Which of the 9 crystals of space group R-3m that contain oxygen has a band gap of 1.35 eV? A result within 0.06 eV is accepted, and the band gap is obtained for each candidate separately from HSE06@PBE calculations in GPAW. Prior to these calculations, each crystal structure was relaxed with PBE. Values of mean atomic mass, already available for all candidates, are listed here.

```
candidate	mean atomic mass (u)
Na2Sn2O3	47.34
RbKSn2O3	58.57
Al3InCd2O8	39.18
K2TaNbO6	44.80
K2Sn2O3	51.94
YAgO2	57.19
Rb2Sn2O3	65.19
LiInAg6O4	69.41
AlIn3Cd2O8	51.73
```

Earlier results for crystals of space group R-3m that contain oxygen show a tendency for a higher mean atomic mass to go with a smaller band gap, and this tendency guides the search.

A first calculation is made for YAgO2, giving 2.61 eV. Since the result exceeds the target, the next candidate should have a higher mean atomic mass. LiInAg6O4 is chosen (69.41 u), and 1.35 eV is obtained. This crystal meets the target within the tolerance, and no further candidates are examined after two runs.